# Which share of In replaced by Al gives Mg5In2 (C2/m) the wanted density

For Mg5In2 (C2/m), we vary the share of In replaced by Al and calculate the density with PBE in VASP until it meets 1.90 g/cm³, within 0.08 g/cm³. The available runs cover 0, 25, 50, 75 and 100 % and no other settings.

The search begins at 25 %, with a result of 3.18 g/cm³. Too high, and with only one run the right direction is unclear, so we probe 75 %, which returns 2.37 g/cm³. Continuing in the same direction, we run at 100 %, which returns 1.94 g/cm³. That is within the tolerance, which ends the search after three runs.